Finding the strain along [11-20] under uniaxial stress that gives YHSe (P-6m2) a target volume per atom

I look for the strain along [11-20] under uniaxial stress at which the volume per atom of YHSe (P-6m2) comes to 16.02 Å³, within 0.02 Å³, using PBEsol in VASP. Only the settings -2.4, -1.2, 0, +1.2 and +2.4 % can be calculated here.

The run at +2.4 % comes first and gives 16.24 Å³.

The last result was too high. Since stretching a crystal usually gives it more volume, the target lies toward +1.2 %, and that run gave 16.12 Å³.

A linear estimate from the last two runs puts the target near +0.2 %, so I run at 0 %, the closest available setting. It gives 16.01 Å³.

This result is within the tolerance, which ends the search after three runs.